Finding a target effective electron mass among crystals that contain indium

Which of 10 crystals that contain indium has an effective electron mass of 0.05 mₑ, within 0.01 mₑ? The effective electron mass is calculated for one candidate at a time, with r2SCAN in GPAW. All structures were first relaxed with PBE, and the calculations were then performed on them.

Values of the band gap from earlier calculations are available for all candidates and are listed below.

```
candidate,structure,band gap (eV)
ScInN2,P4/mmm,0.84
AlGa2In3As4P2,C222,0.73
AlGa2InO6,P-3m1,2.56
Lu2GaInO6,P-6m2,2.37
Al3Ga2InP6,P31m,1.88
AlGaInN3,Cc,2.02
Al5InN6,R3,3.37
In2Cu2Te3S,C2,0.30
AlGa2InO6,R3,3.06
AlIn2N3,P-3m1,1.38
```

In earlier results for crystals that contain indium, the band gap and the effective electron mass mostly rise together: a larger band gap goes with a larger effective electron mass. This is used to select the next candidate.

The calculation for AlGa2InO6 (R3), the first candidate, yields 0.25 mₑ.

Too high. We move to a smaller band gap and take AlIn2N3, whose band gap is 1.38 eV. The result is 0.14 mₑ.

The value is above the target, which points to a smaller band gap. Accordingly, In2Cu2Te3S (band gap 0.30 eV) is calculated and gives 0.05 mₑ.

The result falls within the tolerance, and the search among the crystals stops here after three runs.